### Finding the share of In replaced by Al that gives GaInN2 (R-3m) a chosen density

For GaInN2 (R-3m), we look for the share of In replaced by Al at which the density comes to 8.1 g/cm³, within 0.1 g/cm³. Each run is a calculation with r2SCAN+D3(BJ) in the unnamed code. Calculations are available only at the following settings: 0, 33.3, 66.7 and 100 %.

We start at 66.7 % and obtain 6.7 g/cm³. The result is too low, but one run says nothing about the direction. A second run at 33.3 % gives 7.4 g/cm³. We are closer now, though not yet there, so we go on in the same direction to 0 %. This gives 8.1 g/cm³. That is close enough to 8.1 g/cm³, and the search stops after three runs.